## NiO2 (CdI2 type): adjusting strain along [0001] under uniaxial stress to reach a given uniaxial stress

At what strain along [0001] under uniaxial stress does NiO2 (CdI2 type) have a uniaxial stress of -0.989 GPa, to within 0.200 GPa? I find out with calculations in the unnamed code, using r2SCAN+D3(BJ). Only the settings -3, -1.5, +1.5 and +3 % are open to calculation.

Beginning with -1.5 %, I get -0.636 GPa.

Because more stretching needs more tensile stress, a value that is too high tells me which side to search. I choose -3 % and obtain -1.409 GPa.

The target of -0.989 GPa lies between the results for -3 % and -1.5 %, which are neighbouring settings, but neither result is within the tolerance. The closest is -1.5 %, with -0.636 GPa. A straight line between the two results reaches the target at about -2.2 %.